### Finding the number of layers at which GeSe (Pnma) reaches a target band gap

We want a band gap of 1.07 eV for GeSe (Pnma), within 0.01 eV. The setting to change is the number of layers. All runs are rVV10 calculations in Quantum ESPRESSO 7.5. We can only run the calculation at 1, 2, 3 and 4 layers. No other settings are available.

We start at 1 layer. The result is 1.22 eV. The first setting lies at the end of the range. Its value is too high. So the search continues on the one side that is left, with 2 layers. This gives 1.07 eV. It is within the tolerance. So two runs were enough to reach the target.